Which of 10 films that contain zinc has a work function of 4.175 eV, within 0.070 eV? To answer this, candidates are calculated one after another with PBE in VASP.

Earlier calculations provide the mean nearest-neighbour distance of each candidate, as listed below.

```
candidate      crystal structure    film  mean nearest-neighbour distance (Å)
ScZn2(001)              I4_1/amd  11.8 Å                                 2.73
Nb3ZnNi(110)                I4mm   7.0 Å                                 2.65
Zn2Al5(100)                 C2/m  14.1 Å                                 2.76
ZnSnSb2(110)               I-42d   6.8 Å                                 2.72
ZnTeO4(100)                 Pnma  14.6 Å                                 1.91
Ca2ZnSn(010)                Amm2   6.5 Å                                 2.95
ZnPd2(010)                  Pnma   4.2 Å                                 2.60
Mg3Zn2O5(100)               C2/m  13.1 Å                                 2.03
LiZnSb(10-10)             P6_3mc   3.9 Å                                 2.60
ZnNi(110)                 P4/mmm   9.6 Å                                 2.49
```

Earlier results for films that contain zinc show that those with a larger mean nearest-neighbour distance mostly have a smaller work function. This was used to guide the choice of the next candidate.

Starting with ZnNi(110), the calculated work function is 4.447 eV. The value lies above the target. The next candidate, ZnPd2(010), has a larger mean nearest-neighbour distance of 2.60 Å and gives 4.715 eV. ZnPd2(010) moves the result away from the target instead of closer, so other factors besides the mean nearest-neighbour distance matter. The search goes on. Since the value is too high, the next candidate is Zn2Al5(100), with a larger mean nearest-neighbour distance of 2.76 Å. Its result is 4.115 eV. The result matches the target of 4.175 eV within the tolerance, so this crystal is the one sought.